### In4Sb2PN (R3m): density controlled by biaxial strain in the (0001) plane

Question: at which biaxial strain in the (0001) plane does the density of In4Sb2PN (R3m) reach 5.76 g/cm³, within 0.02 g/cm³? Calculations with PBEsol in VASP 6.6.1 answer it. The accessible settings are limited to -3, -1.5, 0, +1.5 and +3 %.

At +1.5 % the first run gives 5.64 g/cm³. -1.5 % is chosen next, because the value is too low and stretching a crystal usually lowers its density. It gives 5.86 g/cm³. A linear estimate from the last two runs gives about -0.1 %. The next run uses the nearest setting, 0 %, and gives 5.75 g/cm³. The target 5.76 g/cm³ is met within the tolerance, and the search ends.